This search determines the biaxial strain in the (0001) plane that gives GaAgO2 (R-3m) a density of 7.03 g/cm³ within 0.01 g/cm³. Each run is an HSE06 calculation in VASP. Only the following settings can be computed: 0, +0.75, +1.5 and +2.25 %.

A first run at 0 % yields 7.20 g/cm³. The next run uses +0.75 % and gives 7.11 g/cm³. It was chosen because the value so far is too high and stretching a crystal usually lowers its density. The linear estimate from the last two runs is about +1.42 %. The closest setting that can be run is +1.5 %, and it gives 7.03 g/cm³. This is within the tolerance, and the search ends here.